# Biaxial strain in the (0001) plane as a control parameter for the volume per atom of Zn7Se3S4 (R3m)

The biaxial strain in the (0001) plane at which the volume per atom of Zn7Se3S4 (R3m) equals 21.4 Å³ within 0.1 Å³ is sought. Calculations are carried out with PET-OMat-S in UPET. No setting other than -0.75, 0, +0.75 and +1.5 % can be used in a run.

At 0 %, a value of 21.6 Å³ is obtained in the first run. So far the result is too high. It is known that stretching a crystal usually gives it more volume. The search is therefore moved to -0.75 %, and 21.4 Å³ is obtained. The target is thereby met within the tolerance, so no further runs are made.